The aim is to identify one of 15 crystals that contain molybdenum with a formation energy of −0.549 eV/atom, accurate to 0.020 eV/atom, and rev-vdW-DF2 calculations in VASP are carried out candidate by candidate.

The table below gives the mean atomic mass of each candidate, which is known beforehand.

```
candidate    structure  mean atomic mass (u)
ReMoTe4          P-3m1                 132.1
NbMoTe2Se2        P3m1                 100.3
TiMoTe4         Pmn2_1                 109.0
Mo5Se6S4         P-3m1                  72.1
HfMoTe3S          P3m1                 114.9
Ta4MoN4Cl4        P3m1                  78.3
TiMoTeSe3       P2_1/m                  84.7
TiMo2S6          P-31m                  48.0
ReMo3Te3S5          Pm                  84.8
Re2Mo2Se7S          Cm                  95.8
W2Mo2Te6SeS         Pm                 119.7
MoTeSe            Imm2                 100.8
TaMo3Se8          Pmm2                  91.7
WMoTeSe3          P3m1                 107.4
Ta2MoSe4S2        P3m1                  93.1
```

The choice of candidates was guided by earlier results for crystals that contain molybdenum, in which a higher mean atomic mass is mostly accompanied by a higher formation energy. The first candidate is MoTeSe, whose formation energy comes out as −0.460 eV/atom. The value lies above the target, which points to a candidate whose mean atomic mass is lower. For Ta2MoSe4S2, with 93.1 u, the result is −0.830 eV/atom. A straight line through the last two results puts the target at a mean atomic mass of about 98.9 u. Of the remaining candidates, NbMoTe2Se2 comes nearest with 100.3 u, and it gives −0.538 eV/atom. The crystal thus satisfies the requirement, and the search concluded after three runs.